# Finding the share of K replaced by Na that gives KH (rock salt) a chosen mean nearest-neighbour distance

Our task is to find the share of K replaced by Na at which KH (rock salt) has a mean nearest-neighbour distance of 2.501 Å, within 0.020 Å. Calculations with r2SCAN+D3(BJ), run in GPAW 26.7.0, will answer it. We can carry out runs at 0, 25, 50, 75 and 100 % and at no other settings.

Starting at 50 %, we find 2.619 Å. The value is too high, but from one run we cannot tell the direction. So we try 100 %, which gives 2.372 Å. Drawing a straight line through the last two results, we expect the target at roughly 74 %. We run at 75 %, the closest available setting, and obtain 2.511 Å. This result lies within the tolerance, which completes the search.